Which of 11 crystals that contain tantalum reaches a formation energy of -1.0682 eV/atom, within 0.0800 eV/atom? We compute candidates one by one using r2SCAN+D3(BJ) in the unnamed plane-wave code. Each candidate comes with a known mean atomic mass, as follows:

| candidate | mean atomic mass (u) |
|---|---|
| LiTaO2 (P6_3/mmc) | 55.0 |
| KLiTa2O6 (Fm-3m) | 50.4 |
| HfTaSe4 (P-6m2) | 112.6 |
| Ta2CuRu (P4mm) | 131.6 |
| Ca2LuTaO6 (P4/mmm) | 53.2 |
| Na2Li2TaNb3O12 (R3) | 35.6 |
| TaVO5 (P-1) | 44.6 |
| TaS2 (P6_3/mmc) | 81.7 |
| TaMoSe4 (P-6m2) | 98.8 |
| TaSeS (R3m) | 97.3 |
| Ta2PdSe5 (Cmcm) | 107.9 |

Among crystals that contain tantalum, a higher mean atomic mass mostly goes with a higher formation energy, according to earlier results. The search uses this to pick candidates.

The calculation for Ta2CuRu, our first pick, gives -0.1445 eV/atom. Above target, so a lower mean atomic mass is next: TaMoSe4 (98.8 u) gives -0.8256 eV/atom. From the last two results, a straight line places the target at a mean atomic mass of about 87.1 u. TaS2, with 81.7 u, lies closest and yields -1.2817 eV/atom. Linear estimate: a mean atomic mass of about 89.7 u. Nearest remaining candidate: TaSeS (97.3 u). Result: -1.1022 eV/atom. That matches -1.0682 eV/atom, and the search ends with this crystal after four runs.